We seek the biaxial strain in the (0001) plane at which the band gap of GaInAsP (P3m1) reaches 0.75 eV within 0.01 eV, using calculations with HSE06 in VASP. Structural relaxation was carried out beforehand with PBEsol. Runs exist for -2.4, -1.2, 0, +1.2 and +2.4 % and for no other setting.

The calculation at 0 % comes first and gives 0.67 eV. The value is too low. Since a single run gives no direction, a second run follows at -1.2 %, giving 0.72 eV.

A straight line through the last two runs reaches the target at about -1.9 %. The nearest available setting, -2.4 %, gives 0.74 eV. This is within tolerance of the target, and the search ends.